## Searching crystals of space group I4/mmm that contain oxygen for a given volume per atom

The question: which of 13 crystals of space group I4/mmm that contain oxygen has a volume per atom of 16.55 Å³, within 0.20 Å³? We calculate the volume per atom with PBE+U in VASP 6.6.1, one candidate at a time.

For each candidate we already know the mean atomic mass, shown in the table below.

```
candidate    mean atomic mass (u)
La2CuO4                      57.9
K2EuNb2O7                    44.0
Eu4Ti3O10                    53.6
Sr5Ni2BiO10                  51.4
CdCo6O8                      39.6
Sr3Mn2O7                     40.4
CoNi6O8                      35.9
InCo6O8                      39.8
Ca2MgMn2O7                   27.2
Ba5Mn2BiO10                  64.7
Ba2SrV2O6                    50.9
Ca3Fe2O6                     29.8
La4Mn3O10                    51.8
```

The choice is guided by earlier results for crystals of space group I4/mmm that contain oxygen, in which those with a higher mean atomic mass mostly have a larger volume per atom. Starting with Ca2MgMn2O7, we get 11.18 Å³. Below the target, so we choose La2CuO4, whose mean atomic mass of 57.9 u is higher, and obtain 14.55 Å³. That is too low, so next we take a crystal with a higher mean atomic mass: Ba5Mn2BiO10, whose mean atomic mass is 64.7 u. It gives 16.43 Å³. That is within the tolerance, so the search is over.